**Looking for a crystal with a chosen volume per atom among crystals of three elements**

The question here was which of the 13 crystals of three elements reaches a volume per atom of 11.490 Å³ to within 0.300 Å³. I used MACE-MPA-0 in MACE 0.3.16 and calculated the candidates one after the other. The candidates and their known mean atomic mass are given in the following table.

| candidate | structure | mean atomic mass (u) |
|---|---|---|
| Ge2N2O | Imm2 | 37.85 |
| FeNi2Pt | Cmmm | 92.08 |
| CoP2O6 | C2/c | 24.10 |
| Ta2NbSb | Ama2 | 144.14 |
| Mg3ZnO4 | P2_1/m | 25.29 |
| P2TeO2 | I4/mmm | 44.31 |
| MnCdTe2 | I-42d | 105.64 |
| Zn2GaSi | Heusler | 57.14 |
| Sc5InN6 | P2/m | 35.30 |
| Si7PbC8 | P3m1 | 31.24 |
| MoSiGe | P4mm | 65.55 |
| BiFeO3 | R3m | 62.56 |
| TiCo4Mo | R-3m | 63.26 |

Earlier results for crystals of three elements show that those with a higher mean atomic mass mostly have a larger volume per atom. I used this to guide my choice.

For P2TeO2, the first candidate, I got a volume per atom of 14.650 Å³. To bring the result down, I went to Mg3ZnO4, which has a lower mean atomic mass (25.29 u). Its result was 9.767 Å³. Using the last two results for a linear estimate, I expected the target at a mean atomic mass of about 32.00 u. Among the remaining crystals, Si7PbC8 with 31.24 u was the nearest, and its result was 11.546 Å³. This crystal is the one I was looking for, so the search ended there.